# The thickness of a hydrogen-capped film with (110) faces needed for a target ionisation energy in C (diamond)

We want the thickness of a hydrogen-capped film with (110) faces at which C (diamond) has an ionisation energy of 3.916 eV, to within 0.020 eV. To find it we run PBE0@PBE in GPAW 26.7.0 at several settings. The crystal structures were relaxed beforehand with PBE, not with the method used for these values. The setup allows runs at 5.1, 8.8, 12.6 and 16.4 Å and at nothing in between.

We start at 16.4 Å and get 3.871 eV. The first run sat at one end of the available range and came out too low, so only settings on one side remain. The next run uses 12.6 Å and gives 3.920 eV. This is within the tolerance, and the search is complete after two runs.